The aim was a lattice parameter b of 6.2578 Å for NbPtTe2Se2 (single layer), with a tolerance of 0.0030 Å, reached by varying the share of Se replaced by S. All runs were done in UPET at the PET-MAD-S 1.6 level. Runs were available for 0, 50, 75 and 100 %, and only for these.

The first run, at 50 %, gave 6.2687 Å. The first value exceeded the target, and a second run at 100 % was needed to find the direction. It gave 6.2489 Å. From the last two runs, a linear estimate placed the target near 78 %. Since 75 % was the closest available setting, it was used, giving 6.2587 Å. With this the target of 6.2578 Å was met within the tolerance, and the search stopped.